This brief records a search for the biaxial strain in the (001) plane that brings the volume per atom of Ga3In2As5 (Imm2) to 24.90 Å³, to within 0.05 Å³, using PBEsol as implemented in VASP 6.6.1. The runs were restricted to 0, +1, +2 and +3 %, and no other settings can be evaluated.

A first calculation is made at 0 %, with the result 24.80 Å³. At this stage the result is too low. It is known that stretching a crystal usually gives it more volume. The search therefore moves to +2 %, where the value is 25.27 Å³. The results at 0 % and +2 % enclose the target. The next run, at +1 %, gives 25.04 Å³. No available setting meets the tolerance. The target of 24.90 Å³ lies between the results for 0 % and +1 %, which are neighbouring settings, yet neither result is close enough. The nearest is 0 %, with 24.80 Å³. Linear interpolation between the two results reaches the target at about +0.4 %.